From a pool of 11 crystals that contain chlorine, one candidate at a time is calculated with PBEsol in Quantum ESPRESSO, with the goal of finding a basal-plane thermal expansion coefficient at 300 K of 30 ×10⁻⁶/K to within 1 ×10⁻⁶/K. The table below gives the Debye temperature of each candidate, taken from previous calculations.

| candidate | structure | elastic Debye temperature (K) |
|---|---|---|
| Ba2NCl | R-3m | 225 |
| Ca2PCl | R-3m | 351 |
| K2NiCl4 | P4/mmm | 212 |
| SrClF | P4/nmm | 317 |
| Ca2NCl | R-3m | 474 |
| Sr2NCl | R-3m | 325 |
| AlCl3 | R-3c | 424 |
| BaICl | P4/nmm | 168 |
| PbClF | P4/nmm | 210 |
| BaClF | P4/nmm | 245 |
| K2PtCl4 | P4/mmm | 170 |

For crystals that contain chlorine, earlier data suggest that the basal-plane thermal expansion coefficient at 300 K is mostly smaller where the Debye temperature is higher, which is used to direct the search.

For the first candidate, SrClF, the calculated basal-plane thermal expansion coefficient at 300 K is 26 ×10⁻⁶/K.

As this falls short of the target, a crystal with a lower Debye temperature is chosen next: BaClF, with 245 K, which gives 26 ×10⁻⁶/K.

With the value too low, a lower Debye temperature is sought, and PbClF (210 K) is selected. It returns 30 ×10⁻⁶/K.

The result agrees with 30 ×10⁻⁶/K within the tolerance, so this crystal is the one sought.